## Which of the crystals that contain vanadium has the wanted mean nearest-neighbour distance

Which of 12 crystals that contain vanadium has a mean nearest-neighbour distance of 1.715 Å, within 0.040 Å? The mean nearest-neighbour distance is calculated with RPBE in VASP, one candidate at a time. The mean atomic mass of every candidate is already known and is listed below.

```
candidate	structure	mean atomic mass (u)
ZrTi2VSi2Ge2	Pmm2	54.9
VGaSi2O8	I-4m2	25.4
Ta3NbV2N6	P3	68.5
TaVN2	P-6	65.0
VW2	Fmmm	139.5
VC	rock salt	31.5
TaVC	P3m1	81.3
ZrNb2V3N6	P3m1	42.8
VMoN2	P-6m2	43.7
ScVSi2O8	I-4m2	23.3
TiVSi2	Cmmm	38.7
VGe2Sb	R3m	79.5
```

The choice is guided by earlier results for crystals that contain vanadium, in which a higher mean atomic mass mostly comes with a larger mean nearest-neighbour distance. We begin with ZrNb2V3N6. Its mean nearest-neighbour distance comes out as 2.156 Å. The result is above the target. We therefore turn to a crystal with a lower mean atomic mass, namely VGaSi2O8 (25.4 u), and obtain 1.697 Å. No further crystals need to be checked, since this one is within the tolerance of the target.